## Finding the biaxial strain in the (0001) plane that gives WN (WC type) a chosen Fermi velocity

My aim was to find the biaxial strain in the (0001) plane for which the Fermi velocity of WN (WC type) comes to 7.26 ×10⁵ m/s with an accuracy of 0.01 ×10⁵ m/s. I did this with PBEsol in Quantum ESPRESSO. The settings available to me were -1, 0, +1 and +2 %, and no others.

I started at 0 % and got 7.34 ×10⁵ m/s.

With the value too high and only one point so far, I needed a second run to see the trend. At +2 % I got 7.11 ×10⁵ m/s.

The straight line through the two most recent points meets the target at about +0.7 %, so I chose +1 % as the nearest possible setting. This gave 7.26 ×10⁵ m/s.

That is close enough to the target of 7.26 ×10⁵ m/s, and the search ended after three runs.